The question here is at which pressure the lattice parameter a of AlB5P6 (Amm2) reaches 6.49 Å, within 0.03 Å. We answer it with PBE+D3(BJ) calculations in the unnamed plane-wave code. The available settings are limited to 0, 1, 2 and 4 GPa.

We start at 0 GPa and get 6.83 Å. Our current value is too high, and pressure usually shortens the lattice parameters. The search therefore moves to 1 GPa, which gives 6.64 Å. From a straight line through the previous two runs, the estimate is about 1.8 GPa. The next run is at 2 GPa, as near to it as we can get, giving 6.49 Å. The search is complete after three runs. The setting 2 GPa gives 6.49 Å, which meets the target of 6.49 Å.